## Which of the crystals of space group P3m1 has the wanted elastic constant C33?

The task is to find, among 13 crystals of space group P3m1, a crystal whose elastic constant C33 is 122 GPa. A deviation of 5 GPa is allowed. The calculations use SevenNet-0 in SevenNet, one crystal after another.

Each candidate's mean nearest-neighbour distance is known from earlier calculations and is shown in the table.

| candidate | mean nearest-neighbour distance (Å) |
|---|---|
| ZnInNiSb | 2.587 |
| Al2Ga3InP6 | 2.393 |
| MgZn2CdS4 | 2.400 |
| Hg6SeS5 | 2.609 |
| CoNiPtSi6 | 2.317 |
| MgCoO2 | 1.991 |
| In3TlP4 | 2.575 |
| ZrHfTiPb3O9 | 2.094 |
| AlIn3C2O2 | 2.110 |
| AlGa2P3 | 2.383 |
| InNi2AuBi | 2.639 |
| GaBP2 | 2.058 |
| EuZn2AsP | 2.607 |

What do earlier results tell us? For crystals of space group P3m1, the elastic constant C33 is mostly lower when the mean nearest-neighbour distance is larger. We pick candidates with this in mind.

The first candidate is CoNiPtSi6. Its elastic constant C33 comes out as 202 GPa. The result lies above the target. So we turn to InNi2AuBi, which has a larger mean nearest-neighbour distance of 2.639 Å. Its value is 109 GPa. Fit a straight line to the last two results. The target then lies at a mean nearest-neighbour distance of roughly 2.594 Å. So we take ZnInNiSb, whose mean nearest-neighbour distance is 2.587 Å. It gives 113 GPa. The last two results define a straight line. On it, the target falls at a mean nearest-neighbour distance of about 2.470 Å. MgZn2CdS4 comes closest, with 2.400 Å, and gives 102 GPa. The value for MgZn2CdS4 went away from the target. The mean nearest-neighbour distance is clearly not the only factor. The search continues. We are too low. A crystal with a smaller mean nearest-neighbour distance should help. AlGa2P3 has 2.383 Å and gives 121 GPa. This crystal is the one we were looking for.